This search goes through 9 crystals that contain carbon until one reaches a Fermi velocity of 5.2 ×10⁵ m/s within 0.1 ×10⁵ m/s. Calculations use LDA in SIESTA 5.4.2, one candidate at a time. Before these calculations, all structures had been relaxed with r2SCAN.

The candidates and their known mean atomic masses are listed here.

<table>
<tr><th>candidate</th><th>mean atomic mass (u)</th></tr>
<tr><td>HfNbC2 (R-3m)</td><td>73.85</td></tr>
<tr><td>WSiC2 (R3m)</td><td>58.99</td></tr>
<tr><td>HfMoC2 (R-3m)</td><td>74.62</td></tr>
<tr><td>VSiC2 (R3m)</td><td>25.76</td></tr>
<tr><td>HfWSiC (R3m)</td><td>100.61</td></tr>
<tr><td>MoSiC2 (R3m)</td><td>37.01</td></tr>
<tr><td>TiMoCN (R3m)</td><td>42.46</td></tr>
<tr><td>HfNbC2 (P-6m2)</td><td>73.85</td></tr>
<tr><td>TiWSiC (R3m)</td><td>67.95</td></tr>
</table>

The choice of candidate follows a trend seen in earlier results for crystals that contain carbon: a higher mean atomic mass mostly comes with a higher Fermi velocity. Starting with MoSiC2, we obtain a Fermi velocity of 3.1 ×10⁵ m/s. Since the value is too low, we choose HfMoC2, whose mean atomic mass is higher at 74.62 u. The result is 5.1 ×10⁵ m/s. This is the crystal the search was looking for.